Setting the Fermi velocity of FeCoCuPd (Pmmm) with the biaxial strain in the (001) plane: a worked example

Here is our question. At which biaxial strain in the (001) plane does the Fermi velocity of FeCoCuPd (Pmmm) reach 4.197 ×10⁵ m/s, within 0.007 ×10⁵ m/s? We answer it with LAK calculations in VASP 6.6.1. All structures had been relaxed in advance. That relaxation used PBEsol, a different method. Only the following settings can be chosen for a run: -3, -1.5, 0, +1.5 and +3 %.

The first run is at 0 %. It gives 4.112 ×10⁵ m/s.

The value falls short of the target. To learn which way to go, we need another point. At +1.5 % we obtain 4.175 ×10⁵ m/s.

We are getting closer. To reach the target, we go further, to +3 %. This yields 4.193 ×10⁵ m/s.

This result is within the tolerance. No more runs are needed.

Let us gather all the runs in one place. The table below shows them in the order they were made.

| strain (%) | mean Fermi velocity (×10⁵ m/s) |
|---|---|
| 0 | 4.112 |
| 1.5 | 4.175 |
| 3 | 4.193 |